# Finding the pressure that gives RbAgI2 (P-3m1) a chosen density

The target is a density of 5.962 g/cm³ for RbAgI2 (P-3m1), within 0.040 g/cm³. The setting to vary is the pressure. Each run uses PBEsol in Quantum ESPRESSO 7.5. Only the following settings can be computed: 0, 1, 2, 3 and 4 GPa.

First run: at 0 GPa, the value is 5.237 g/cm³. The value so far is too low. We know that pressure raises the density. The next setting is therefore 2 GPa. It gives 5.627 g/cm³. A straight line through the last two runs reaches the target at about 3.7 GPa. The nearest available setting is 4 GPa. It gives 5.937 g/cm³. The result is close enough to 5.962 g/cm³. No further run is needed.